**Controlling the maximum zone-centre phonon frequency without LO shift of MgS (rock salt) by pressure**

The question is at which pressure the maximum zone-centre phonon frequency without LO shift of MgS (rock salt) reaches 270.71 cm⁻¹, within 5.00 cm⁻¹. Calculations with PBEsol in SIESTA answer it. Calculations are available only at 0, 2.5, 5 and 10 GPa, so the answer must be chosen from these settings.

The first run, at 0 GPa, gives 256.70 cm⁻¹.

The opening run, at the outermost setting, returned a value that is too low. The remaining candidates all lie on one side of it, so 2.5 GPa follows, with a result of 279.79 cm⁻¹.

Between the neighbouring settings 0 GPa and 2.5 GPa the result crosses 270.71 cm⁻¹, but no available setting lands within the tolerance. The closest is 2.5 GPa, at 279.79 cm⁻¹. A linear estimate puts the crossing at about 1.5 GPa.